The task was to find the biaxial strain in the (0001) plane at which the density of CoAgO2 (P6_3/mmc) reached 7.54 g/cm³, within 0.02 g/cm³. This was answered with calculations using r2SCAN in the unnamed code. Runs could be carried out only at 0, +0.75, +1.5 and +2.25 %.

At +0.75 %, the first calculation gave 7.51 g/cm³. So far the value had been too low. It is established that stretching a crystal usually lowers its density, so 0 % was chosen for the next run, and it gave 7.59 g/cm³. No setting met the requirement. The neighbouring settings 0 % and +0.75 % gave results on either side of 7.54 g/cm³, and both were outside the tolerance. +0.75 % came closest, at 7.51 g/cm³, and linear interpolation placed the target at roughly +0.47 %.